**Which share of Be replaced by Zn brings BeF2 (P6_222) to the set band gap**

The question is at which share of Be replaced by Zn the band gap of BeF2 (P6_222) comes to 10.53 eV, within 0.20 eV. It is settled by HSE06@PBE calculations run in GPAW 26.7.0. Structures were relaxed beforehand with r2SCAN. We can run at 0, 33.3, 66.7 and 100 %, nothing in between.

At 100 % the result is 6.65 eV.

The first run used an extreme setting and gave a value that is too low, so only settings on one side remain. Next is 33.3 %, which gives 8.40 eV.

The step helped but fell short. Continuing to 0 % gives 10.40 eV.

This is within the tolerance, so the search ends.

Table of these runs, chronological:

```
share replaced (%)  band gap (eV)
100                          6.65
33.3                         8.40
0                           10.40
```